Among 17 crystals that contain iron, the workflow seeks one with a volume per atom within 0.200 Å³ of 13.037 Å³, calculating the volume per atom with r2SCAN in the unnamed plane-wave code for one candidate at a time. The mean atomic mass is available for all candidates beforehand:

| candidate | structure | mean atomic mass (u) |
|---|---|---|
| Fe4Co3Ni | I4/mmm | 57 |
| BiFeO3 | cubic perovskite | 63 |
| V2FeW | Heusler | 85 |
| FeCoPt2 | Cmmm | 126 |
| MnFe4Co2Pt | P4/mmm | 74 |
| YFe3 | R-3m | 64 |
| FeNi2Ir3 | P3m1 | 125 |
| Fe2RuSn | F-43m | 83 |
| Mn2Fe3Pd7 | Fmmm | 85 |
| FePd | P4/mmm | 81 |
| Fe2Ni2N | P4/mmm | 49 |
| Fe7RhRe4Si4 | P-43m | 84 |
| GeFe2O4 | spinel | 35 |
| FeSi | P2_13 | 42 |
| Fe3Ni8Au | Pmmm | 70 |
| AlFeAu2O4 | R-3m | 68 |
| V2Fe2BiAs | P-4m2 | 83 |

Earlier results for crystals that contain iron indicate that those with a higher mean atomic mass mostly have a larger volume per atom, and the search uses this. Run 1: GeFe2O4, giving 10.521 Å³. Next, with a higher mean atomic mass: MnFe4Co2Pt (74 u), giving 12.371 Å³. Too low. A candidate with a higher mean atomic mass is next, Fe7RhRe4Si4 (84 u), which gives 12.155 Å³. The result for Fe7RhRe4Si4 moved away from the target, against the rule of thumb, so mean atomic mass is not all that counts. The search continues. Since the value is too low, the next candidate is V2FeW, whose mean atomic mass is higher (85 u). Result: 12.996 Å³. This crystal is the one sought, and the search ends.